The search covers 10 point defects in crystals that contain nitrogen. Its aim is a change in volume per atom of 3.58 %, within 0.20 %. Each step is one calculation with PBE in Quantum ESPRESSO. The following table shows the distance to the site's neighbours for each candidate. The values come from earlier calculations.

| candidate | crystal structure | defect | mean distance to neighbours (Å) |
|---|---|---|---|
| MgSiN2 | Pna2_1 | 25% B | 1.61 |
| AlGaIn2N4 | I-4 | Pb-doped, cell of 32 atoms | 2.28 |
| YIn3N4 | Pm-3m | 25% C | 2.40 |
| WMo7N8 | P2/m | 12.5% O | 2.26 |
| Hf3TiCN3 | R3m | 16.7% B | 2.28 |
| Nb2WCN2 | P3m1 | Cl-doped, cell of 24 atoms | 2.34 |
| ZrHfN2 | P3m1 | 16.7% Ti | 2.21 |
| Ta2AlMoN2 | P4mm | S-doped, cell of 24 atoms | 2.43 |
| Hf3Ti2N5 | Immm | 10% C | 2.17 |
| NbN | NiAs type | 12.5% P | 2.36 |

Earlier results for point defects in crystals that contain nitrogen show a trend. Those with a larger distance to the site's neighbours mostly have a larger change in volume per atom. This guides the choice of candidate.

Candidate one is NbN with 12.5% P. The calculated value is 6.44 %. The target is lower. Hence Hf3Ti2N5 with 10% C is tried, whose distance to the site's neighbours is smaller at 2.17 Å. Its value is 0.73 %. The linear estimate from the last two results is a distance to the site's neighbours of roughly 2.26 Å. WMo7N8 with 12.5% O, with 2.26 Å, is the closest of those left, and its result is 0.84 %. The result falls short. Next comes Cl-doped Nb2WCN2, with a larger distance to the site's neighbours of 2.34 Å. The calculation gives 3.11 %. No match was found. For the wanted crystal, the distance to the site's neighbours should lie between 2.34 Å and 2.36 Å. This follows from the results so far and from the rule that guided the search. No candidate left untried falls between these values. The result nearest to this range was that of Cl-doped Nb2WCN2, at 3.11 %.